At what pressure does the mean nearest-neighbour distance of HfPbSO2 (Pmm2) reach 2.2740 Å, within 0.0040 Å? Calculations with PBEsol in VASP answer this. The available settings are 0, 4, 8, 12 and 16 GPa. No others can be computed.

At 0 GPa, the result is 2.3133 Å. Current value: too high. Because pressure usually brings the atoms closer together, we move to 4 GPa. Result: 2.2926 Å. The linear estimate from the last two runs is about 7.6 GPa. We take 8 GPa, the nearest available, and obtain 2.2740 Å. With 2.2740 Å, the run at 8 GPa meets the target of 2.2740 Å. In total, three runs were needed.